We want to find the strain along [1-100] under uniaxial stress at which GaSe (R3m) has a transverse strain of −0.37 %, with a tolerance of 0.05 %. To do this, we run LDA calculations in CP2K 2026.2 at several settings. Only a fixed set of settings is available for the runs, namely -2, -1, +1 and +2 %.

To start, we try −2 %, which gives 0.53 %.

The result so far is too high. Since a crystal that is stretched in one direction usually shrinks across it, the next setting should lie on the side that corrects this, so we ran −1 %, which gave 0.26 %.

A linear estimate from the last two runs puts the target at roughly +1.3 %. The nearest setting available is +1 %, and the run there yields −0.28 %.

We are closer but not there yet. Continuing in the same direction to +2 %, we find −0.54 %.

The search ends without a setting that meets the target. The target of −0.37 % lies between the results for +1 % and +2 %, which are neighbouring settings, but neither result is within the tolerance. The closer of the two is +1 %, with −0.28 %. A straight line between the two results reaches the target at about +1.3 %.